## The biaxial strain in the (001) plane at which SiGeO4 (Cmmm) reaches the minimum direct gap I was after

Using r2SCAN in VASP, I looked for the biaxial strain in the (001) plane at which the minimum direct gap of SiGeO4 (Cmmm) equals 3.71 eV to within 0.02 eV. Only the following settings could be computed: -0.8, 0, +0.8 and +1.6 %.

My first run, at +0.8 %, gives 3.77 eV. The result is too high, and I do not yet know which way to turn. At 0 %, I get 3.88 eV. The linear estimate from the last two runs is about +1.24 %. The nearest setting I can use is +1.6 %, which gives 3.66 eV. So the target of 3.71 eV cannot be hit with the settings on offer. It lies between the results for the neighbours +0.8 % and +1.6 %, neither within the tolerance. The best of the two is +1.6 %, with 3.66 eV. If the value changed in a straight line between them, it would reach the target at about +1.24 %.

Laid out in one place, and in the order in which they were made, the runs look like this.

```
strain (%),minimum direct gap (eV)
0.8,3.77
0,3.88
1.6,3.66
```